Adjusting strain along [001] under uniaxial stress to reach a chosen net spin moment per atom in LaMnGe (P4/nmm)

For LaMnGe (P4/nmm), I searched for the strain along [001] under uniaxial stress that brings the net spin moment per atom to 1.01 μB ± 0.01 μB. All runs used r2SCAN+SOC in VASP 6.6.1. I took the structures from an earlier relaxation at the PBEsol level. The available settings are limited to -2, -1, 0, +1 and +2 %, and I have no runs at any other value.

Starting point: 0 %, result 1.06 μB. The value is above the target. To find the direction, I tried +1 %, which gave 1.03 μB. A straight line through the last two runs reaches the target at about +1.7 %. The nearest available setting is +2 %, which gave 1.01 μB. The result lies within the tolerance of the target, so no further runs are needed.